Which of 11 crystals of two elements had a Young's modulus of 97 GPa, within 7 GPa? To find out, we calculated the Young's modulus of one candidate at a time, using rev-vdW-DF2 in VASP.

Before starting, we collected the volume per atom of every candidate from earlier calculations, as shown in the following table.

```
candidate   structure  volume per atom (Å³)
SnO            P4/nmm                  17.9
PtRu3      Cu3Au type                  13.9
FeBr2       CdI2 type                  24.2
CoGe            P2_13                  12.4
CdSe         wurtzite                  29.1
PtTe2       CdI2 type                  25.1
CaCl2            R-3m                  27.3
PtSe2       CdI2 type                  20.6
PbSe           P6_3mc                  32.0
PtS2        CdI2 type                  18.1
SnBr2       CdI2 type                  34.0
```

We used a trend seen in earlier results for crystals of two elements: those with a larger volume per atom mostly had a lower Young's modulus. This guided which candidate we picked.

We started with PtTe2. Its Young's modulus was 88 GPa. Since the value was too low, the next candidate needed a smaller volume per atom. We took FeBr2 (24.2 Å³), which gave 33 GPa. With FeBr2 the value went the wrong way, even though the rule of thumb said otherwise. The volume per atom was clearly not the only factor. We kept searching. We were below the target. Following the rule of thumb, we tried PtSe2, whose volume per atom of 20.6 Å³ is smaller. The result was 92 GPa. Since this matched the target of 97 GPa closely enough, we had found the crystal we wanted.